### A target minimum direct gap among crystals that contain oxygen

The task is to find, among 13 crystals that contain oxygen, a crystal with a minimum direct gap of 1.1 eV, to within 0.1 eV. Each candidate is calculated separately with PBE in GPAW. Earlier calculations give the formation energy for every candidate. These values are collected in the following table.

```
candidate,structure,formation energy (eV/atom)
Sr2ZrPbO6,Amm2,-2.44
MgHfTa2O8,P2,-3.00
TiSiO4,P6_3mc,-2.84
TiSi2O6,C2,-2.79
YMg2VO6,Cc,-2.66
CdSnO3,R-3,-1.42
ZnGeO3,Ibam,-1.51
SiGe3O8,Immm,-1.81
MgZn3Cd2O6,R3,-1.45
LaYTa2O8,C2,-3.22
Sr2Ta2O7,Fd-3m,-2.98
HfTiPb2O6,Fm-3m,-2.36
Hf2In2O7,C2/m,-2.45
```

Among crystals that contain oxygen, a higher formation energy has mostly gone with a smaller minimum direct gap in earlier results. The search uses this to choose candidates. We start with MgHfTa2O8 and obtain a minimum direct gap of 3.9 eV. We need a lower value and therefore a higher formation energy. The next candidate, ZnGeO3 (-1.51 eV/atom), yields 2.4 eV. Since the value is above the target, the next choice is CdSnO3, whose formation energy is higher at -1.42 eV/atom. The result is 1.1 eV. This crystal meets the target of 1.1 eV, and the search stops here.